### Searching crystals of space group I-4m2 for a specified transverse speed of sound

Among 13 crystals of space group I-4m2, one with a transverse speed of sound of 3.098 km/s to within 0.080 km/s is sought. Candidates are calculated one after another, using PET-OMat-S in UPET 0.3.1. The following table lists the mean atomic mass, already known, for each candidate.

| candidate | mean atomic mass (u) |
|---|---|
| TiNiRuSi2 | 52.8 |
| Ga2InSbAs2 | 87.6 |
| Zn5Se2S3 | 58.1 |
| CdHg4S5 | 107.5 |
| Al3AsP2 | 36.3 |
| In2BP3 | 55.6 |
| Ga2InN3 | 49.4 |
| In2AgAsSe2 | 95.1 |
| Mg2HgTe2Se | 97.2 |
| Cd3SeS2 | 80.1 |
| YScIn2N4 | 52.4 |
| Ga2InP3 | 57.9 |
| Ga2InAs3 | 79.8 |

Among crystals of space group I-4m2, a higher mean atomic mass has in earlier results mostly gone with a lower transverse speed of sound, and the choice is made accordingly.

1. The search begins with Mg2HgTe2Se, which gives 1.683 km/s.
2. The result is too low. The next candidate therefore has a lower mean atomic mass: Zn5Se2S3, at 58.1 u, which gives 2.615 km/s.
3. The last two results, taken on a straight line, reach the target at a mean atomic mass of approximately 37.8 u. The candidate closest to this value is Al3AsP2 (36.3 u), for which the result is 3.978 km/s.
4. A straight line through the last two results places the target at a mean atomic mass of about 50.4 u. Of the remaining candidates, Ga2InN3 comes closest, at 49.4 u, and gives 3.659 km/s.
5. The result is too high. The next candidate therefore has a higher mean atomic mass: Ga2InP3, at 57.9 u, which gives 3.087 km/s.

This meets the target within the tolerance, and the crystal sought is thus identified.